At which strain along [0001] under uniaxial stress does the density of Zr6CN3 (R3) come to 6.97 g/cm³, within a tolerance of 0.01 g/cm³? Calculations with PET-OMAD-S, carried out in UPET, are used to answer this. Runs were possible at 0, +0.75, +1.5 and +2.25 % only, and the discussion below is confined to these settings.

The first calculation, at 0 %, gives 7.00 g/cm³. At +0.75 %, the calculation gives 6.96 g/cm³. This setting was selected because the preceding value was too high and because stretching a crystal usually lowers its density. The result agrees with the target of 6.97 g/cm³ to within the tolerance, so no further runs are required. By interpolation between the results, the setting for exactly 6.97 g/cm³ is estimated at about +0.563 %.